**Finding a suitable effective hole mass among crystals of four elements**

The aim is to find, among 11 crystals of four elements, a crystal with an effective hole mass of 0.262 mₑ, allowing 0.020 mₑ. Calculations with revPBE in GPAW 26.7.0 are done for one candidate after another. Each candidate's band gap is known from earlier calculations. These values are shown below.

| candidate | structure | band gap (eV) |
|---|---|---|
| ScAl2GaN4 | P3m1 | 2.924 |
| Al3GaSbAs3 | R3m | 0.609 |
| Pb4TeSe2S | I4/mmm | 0.356 |
| Al2GaInN4 | P3m1 | 1.130 |
| Al3GaSb3As | R3m | 0.339 |
| ZnIn4HgS8 | F-43m | 0.690 |
| Al3GaSb2As2 | Cmm2 | 0.438 |
| Zn2SiGeP4 | I-4 | 1.226 |
| MgPb2SeS2 | Immm | 0.654 |
| ScAlGaN3 | Imm2 | 1.706 |
| YAlGaN3 | Imm2 | 1.290 |

Within crystals of four elements, earlier results link a larger band gap to a larger effective hole mass in most cases, which offers a guide for the search.

A first calculation on ZnIn4HgS8 yields 1.094 mₑ. Since the value is too high, we move to a crystal with a smaller band gap, namely Al3GaSb3As at 0.339 eV. Its result is 0.119 mₑ. A straight line through the last two results puts the target at a band gap of about 0.390 eV. Among the remaining candidates, Pb4TeSe2S comes nearest, at 0.356 eV, and it gives 0.133 mₑ. That falls short of the target, which points to a larger band gap. The next candidate is MgPb2SeS2 (0.654 eV), and it yields 0.257 mₑ. The search thus ends with this crystal, which matches the target of 0.262 mₑ within the tolerance. In total it took four runs.